### Picking one of the films with (11-20) faces by its ionisation energy

We search 11 films with (11-20) faces for an ionisation energy of 4.137 eV. The tolerance is 0.060 eV. Candidates are calculated one at a time with PBE in CP2K 2026.2. The geometries come from an earlier relaxation with LDA. Previous calculations already give one property for each candidate. That property is the band gap. The table shows it.

| candidate | crystal structure | film | band gap (eV) |
|---|---|---|---|
| GaInAsN(11-20) | R3m | 3.7 Å | 1.84 |
| Li5Br2Cl3(11-20) | R-3m | 3.6 Å | 4.88 |
| ScZnAlO4(11-20) | R3m | 8.0 Å | 3.24 |
| CdSnTe2(11-20) | R-3m | 4.3 Å | 0.81 |
| Al2Ga3As2P3(11-20) | R3m | 3.9 Å | 1.87 |
| Mg2SeS(11-20) | R3m | 18.2 Å | 2.84 |
| MgSnTeS(11-20) | R3m | 18.3 Å | 0.47 |
| Ga5AsP2N2(11-20) | R3m | 3.6 Å | 2.21 |
| Ga2In2As3P(11-20) | R3m | 10.2 Å | 0.81 |
| ZnS(11-20) | R3m | 5.6 Å | 2.84 |
| CaHfO2F2(11-20) | R3m | 7.3 Å | 4.81 |

Earlier results on films with (11-20) faces help here. Where the band gap is larger, the ionisation energy is mostly higher. The next candidate is chosen on this basis.

First candidate: ScZnAlO4(11-20), with an ionisation energy of 5.757 eV.

Above the target, so we move to a smaller band gap. CdSnTe2(11-20) (0.81 eV) yields 4.835 eV.

We are above the target. We pick a crystal with a smaller band gap. That is MgSnTeS(11-20), with 0.47 eV, and it gives 4.108 eV.

This is the crystal we wanted. No further candidates are needed.